I want the strain along [010] under uniaxial stress at which WMoSiN (Pmm2) has a volume per atom of 12.81 Å³, to within 0.01 Å³. The runs are PET-MAD-S 1.6 calculations in UPET 0.3.1. The settings available to me are 0, +1, +2 and +3 %, and no others.

The first setting I try is 0 %. Result: 12.76 Å³. The value so far is too low. Since stretching a crystal usually gives it more volume, I moved to +2 %, which gives 12.86 Å³. Taking the last two points as a straight line puts the target at roughly +1.0 %, so I go to +1 %, the nearest setting. It gives 12.81 Å³. The result matches the target of 12.81 Å³ closely enough, so I end the search.